Target: a mean nearest-neighbour distance of 2.228 Å for ZrHf2TiN4 (P2/m), within 0.002 Å. Setting: biaxial strain in the (001) plane. Method: PBEsol in GPAW. Calculations are available only at -2, -1, 0, +1 and +2 %.

The first run, at +2 %, gives 2.238 Å. The value so far is too high. Since stretching a crystal usually moves its atoms apart, the next run uses 0 %. It gives 2.217 Å. A straight line through the last two runs reaches the target at about +1.0 %. The nearest available setting is +1 %. It gives 2.228 Å. It matches the target of 2.228 Å within the tolerance. No further runs are needed.